Share of Li replaced by Na and the density of Li (bcc)

Target: a density of 1.018 g/cm³ ± 0.020 g/cm³ for Li (bcc), by adjusting the share of Li replaced by Na. Calculations: PBE, VASP 6.6.1. Settings available for runs: 0, 25, 75 and 100 %. Intermediate values are not covered.

We start at 75 % and obtain 0.977 g/cm³. Too low, but one run alone gives no direction. A second run at 0 % gives 0.566 g/cm³. The last step went the wrong way, so the next run is at 100 %, on the other side. It gives 1.053 g/cm³. Neither 75 % nor 100 % gives a result within the tolerance, although the target 1.018 g/cm³ lies between them and no setting lies in between. Of the two, 100 % is closer, with 1.053 g/cm³. A linear estimate places the target at about 88 %.